Which of 13 films that contain gallium reaches a band gap of 1.8 eV, to within 0.1 eV? Candidates are calculated in turn with r2SCAN in the unnamed plane-wave code.

The table below lists the mean nearest-neighbour distance of every candidate, taken from earlier calculations.

| candidate | crystal structure | film | mean nearest-neighbour distance (Å) |
|---|---|---|---|
| TiGa3(111) | Cu3Au type | 9.1 Å | 2.7042 |
| AlGaTeO6(100) | P-42_1m | 9.1 Å | 1.8745 |
| GaInSb2(11-20) | R3m | 6.8 Å | 2.6977 |
| GaIn3Te4(100) | I-42m | 12.4 Å | 2.8752 |
| Ga3As2P(100) | I-4m2 | 8.0 Å | 2.3854 |
| Y2ScGaN4(010) | Cm | 6.5 Å | 2.0143 |
| ThGa4Co(110) | Cmcm | 4.0 Å | 2.4267 |
| AgGaS2(110) | I-42d | 6.0 Å | 2.2833 |
| Ga2O3(001) | C2/m | 5.6 Å | 1.8255 |
| CaGa2(10-10) | – | 8 Å, Ga at the surface | 2.8268 |
| Ti3Ga(0001) | P6_3/mmc | 16.1 Å | 2.7834 |
| AlGaBiAs(11-20) | R3m | 12.6 Å | 2.5280 |
| Sc4GaPt3(11-20) | R-3m | 9.3 Å | 2.7263 |

The choice is guided by earlier results for films that contain gallium: in these, a larger mean nearest-neighbour distance mostly comes with a smaller band gap.

First, Sc4GaPt3(11-20) is calculated, giving a band gap of 0.0 eV. This is too low, so a crystal with a smaller mean nearest-neighbour distance is next: AlGaTeO6(100), with 1.8745 Å. It gives 1.8 eV. With this result the crystal sought is found, and no further candidates are examined.